At which pressure does the volume per atom of NbMoSeS3 (P3m1) come to 17.44 Å³, within 0.07 Å³? We answered this with LDA calculations in VASP. Only 0, 1.5, 3 and 6 GPa are available as settings for the runs.

Starting at 1.5 GPa, we obtain 17.78 Å³. It is known that pressure lowers the volume per atom. The result so far was too high, so the next setting was 6 GPa. This gave 16.80 Å³. The linear estimate is 3.1 GPa. The nearest setting we can use is 3 GPa. It gives 17.40 Å³. This meets the target within the tolerance. The search required three runs.